# Searching among crystals of four elements for a target Debye temperature

I searched 12 crystals of four elements for one with a Debye temperature of 546.0 K, allowing 10.0 K either way. The Debye temperature of each candidate came from a separate SevenNet-l3i5 calculation in SevenNet. Here is the volume per atom of each candidate, taken from earlier calculations:

```
candidate    structure  volume per atom (Å³)
AlGaCdTe4          I-4                33.888
NiPd3Ir2Si3         Pm                13.852
ZrHfVN3           P3m1                10.901
Al6GaBP8         F-43m                19.229
Ni3IrSi3Ge          Pm                13.171
La3TiAl2O9      P4/mmm                11.559
ZrTi2NbO8         C222                13.062
ScTaSi2O8        I-4m2                10.649
YSc2In2N5         Cmcm                12.863
Ga2In2Sb3P         R3m                30.526
Fe2Co5NiPt8      I-42m                13.251
Gd4LuSc3O12        P-1                13.081
```

The choice is guided by earlier results for crystals of four elements: in those, a larger volume per atom mostly came with a lower Debye temperature. I started with NiPd3Ir2Si3, which gives 280.3 K. The result is below the target. I therefore moved to a crystal with a smaller volume per atom, namely ScTaSi2O8 (10.649 Å³), which gives 655.4 K. A linear estimate from the last two runs gives a volume per atom of roughly 11.583 Å³. The nearest crystal still available is La3TiAl2O9 (11.559 Å³), with a result of 556.2 K. The value is too high. Going to a larger volume per atom leads to YSc2In2N5 at 12.863 Å³, which gives 550.8 K. This crystal is the answer, since its result is within the tolerance of the target.